Which of 11 crystals that contain sulfur has a bulk modulus of 38 GPa, within 2 GPa? Runs with PBEsol in the unnamed code test one candidate at a time. The mean nearest-neighbour distance of every candidate is known from earlier calculations:

```
candidate     structure  mean nearest-neighbour distance (Å)
KNaY4Cu2S8         Amm2                                2.542
Cd6SeS5            P31m                                2.530
ZrSn3S8            R-3m                                2.571
Ga2CuAgTe2S2         C2                                2.404
GaCuHg2S4           I-4                                2.340
Zn2CdS3          P6_3mc                                2.350
ZrSF2            P4/mmm                                2.167
Zn5Cd2Te6S          R3m                                2.599
ZnBeS2            I-42d                                2.157
ZnHgS2           P6_3mc                                2.375
In2TeS           Pmn2_1                                2.627
```

The choice uses a trend seen before in crystals that contain sulfur. Crystals of this kind with a larger mean nearest-neighbour distance mostly have a lower bulk modulus.

Run 1 is for ZnHgS2. It gives 67 GPa. The result is too high. Next is a crystal with a larger mean nearest-neighbour distance: In2TeS, with 2.627 Å. It gives 29 GPa. A linear estimate places the target near a mean nearest-neighbour distance of 2.567 Å. The next candidate is ZrSn3S8 (2.571 Å), the closest of those remaining, with a result of 39 GPa. This crystal meets the target. The search is complete.